Which of these 11 crystals that contain germanium reaches an effective electron mass of 0.32 mₑ, to within 0.01 mₑ? Candidates were calculated one by one, MS2 in VASP. Geometries come from an earlier relaxation with PBE.

Known band gaps from earlier calculations, per candidate:

```
candidate           band gap (eV)
TiGe2SnO6 (P4/mmm)          1.741
Si9Ge (R3m)                 0.992
HfGeO4 (Cmmm)               1.754
Si2GeN4 (Pm)                3.705
GeSnO4 (Pmn2_1)             0.998
Ge5Te2SeS2 (I4mm)           0.392
GeCO4 (F-43m)               3.228
GeSnTeSe (R3m)              0.416
ZrGeO4 (Cmmm)               1.587
ZrGeO4 (Pmn2_1)             2.068
GeSnO4 (F-43m)              2.139
```

In crystals that contain germanium, the band gap and effective electron mass have mostly moved together in earlier results: a larger band gap, a larger effective electron mass. That is used to pick the next candidate.

I started with GeCO4. Result: 0.51 mₑ.

Too high, so next a crystal with a smaller band gap: GeSnO4 (Pmn2_1) (0.998 eV), which gives 0.18 mₑ.

Linear estimate from the last two points: band gap about 1.944 eV. Nearest candidate left: ZrGeO4 (Pmn2_1) at 2.068 eV. Result: 0.37 mₑ.

A straight line through the last two results puts the target at a band gap of about 1.786 eV. The closest remaining candidate is HfGeO4 (1.754 eV), which gives 0.32 mₑ.

This crystal meets the target within the tolerance. Total: four runs.